The share of C replaced by Si at which NbC (rock salt) reaches a given volume per atom

Goal: the share of C replaced by Si where NbC (rock salt)'s volume per atom comes to 11.1 Å³, within 0.3 Å³. Calculations are done with PET-OMAD-S in UPET. The choice of setting is limited to 0, 50, 75 and 100 %.

At 50 %, the first run gives 13.8 Å³. The result is too high. To find which way to go, the next run is at 100 %. It gives 16.6 Å³. From the last two runs, a straight line puts the target at about 2 %. The nearest setting is 0 %. There we get 11.0 Å³. This meets the target 11.1 Å³. No further runs are needed.